We search 14 crystals that contain mercury for a mean nearest-neighbour distance of 2.8374 Å, allowing 0.0400 Å. The candidates are calculated one after another with MACE-MPA-0+D3(BJ), using MACE 0.3.16. Below, each candidate is listed with its mean atomic mass, which is known beforehand.

| candidate | mean atomic mass (u) |
|---|---|
| CdHg2Te3 (P3m1) | 149.4 |
| Zn3CdHgSe5 (Imm2) | 90.4 |
| CdHg2S3 (P3m1) | 101.6 |
| Hg2TeO4 (P2/c) | 84.7 |
| HgZnTe2 (P6_3mc) | 130.3 |
| HgZnTe2 (R3m) | 130.3 |
| HgF (I4/mmm) | 109.8 |
| CdHgS2 (R3m) | 94.3 |
| Hg6Si2O7 (C2/m) | 91.4 |
| HgSe (P3_221) | 139.8 |
| ZnCd4HgS6 (Pm) | 75.7 |
| ZnHgO2 (P3m1) | 74.5 |
| HgCdTe2 (P3m1) | 142.1 |
| Zn3HgSe4 (Pm) | 89.1 |

For crystals that contain mercury, earlier results show that mean atomic mass and mean nearest-neighbour distance mostly rise together: a higher mean atomic mass usually means a larger mean nearest-neighbour distance. The choice follows from this. First, Zn3HgSe4 is calculated. The result is 2.4789 Å. This is too low, so the next candidate should have a higher mean atomic mass: HgF, with 109.8 u. It gives 2.1673 Å. For HgF, the value went the wrong way, contrary to the rule of thumb. The mean atomic mass clearly does not decide everything, and we go on. Since the value is too low, we choose CdHg2Te3, whose mean atomic mass is higher, at 149.4 u. Its result is 2.8344 Å. This crystal meets the target of 2.8374 Å within the tolerance, so it is the one we wanted.